At what strain along [0001] under uniaxial stress does LiAgCl2 (R-3m) reach a volume per atom of 18.738 Å³, within 0.004 Å³? Calculations with PBE+D3(BJ) in SIESTA can answer that, as follows. Of all the settings one might want, only -3, -2, -1 and 0 % can actually be computed.

At 0 % the result is 18.765 Å³. Here it helps to recall that stretching a crystal usually gives it more volume. The value is currently too high, so the next run uses −2 % and gives 18.711 Å³. From a straight line through the two most recent results, the target should be at about −1.0 %. The run at −1 %, as close as possible to that, gives 18.735 Å³. This result is close enough to 18.738 Å³, and the search ends after three runs.